Calculations with HSE06@PBE in GPAW are used to identify which of 11 films with (11-20) faces reaches an ionisation energy of 6.513 eV, within 0.100 eV. The candidates are treated one at a time. All structures entered the calculations already relaxed, the relaxation having been done with r2SCAN.

The following table gives the band gap for every candidate, taken from earlier calculations.

```
candidate          crystal structure    film  band gap (eV)
AlP(11-20)                  wurtzite  11.6 Å           2.64
Ca2BrN(11-20)                   R-3m   5.5 Å           1.42
Mg3HgSe2S2(11-20)               P3m1   6.2 Å           3.00
MgCdS2(11-20)                    R3m   4.1 Å           3.78
Cd2PI(11-20)                    P3m1   8.7 Å           2.06
CdSe(11-20)                 wurtzite   8.6 Å           2.30
MgBeHgS3(11-20)                 P3m1   7.7 Å           2.90
Al2SbP(11-20)                   P3m1  14.3 Å           1.29
CdHClO(11-20)                 P6_3mc   3.7 Å           5.05
Cs2PtC2(11-20)                 P-3m1  11.5 Å           1.56
Tl3AsSe3(11-20)                  R3m  14.7 Å           1.55
```

The choice of candidates is guided by a trend seen in earlier results for films with (11-20) faces, in which a larger band gap is mostly accompanied by a higher ionisation energy.

The first calculation, for Tl3AsSe3(11-20), yields 4.986 eV. The result falls short of the target, and the search turns to a larger band gap. The choice is CdSe(11-20), at 2.30 eV, which yields 6.391 eV. The target should lie near a band gap of 2.37 eV, by a straight line through the last two results. AlP(11-20) has 2.64 eV, the nearest value left. The calculation gives 6.209 eV. Despite its band gap, AlP(11-20) leaves the value further from the target than before. The guide is imperfect, and the search goes on from here. With the value below the target, MgBeHgS3(11-20) is chosen for its larger band gap of 2.90 eV. Its result is 6.445 eV. That matches the target of 6.513 eV, so this crystal is the one being looked for.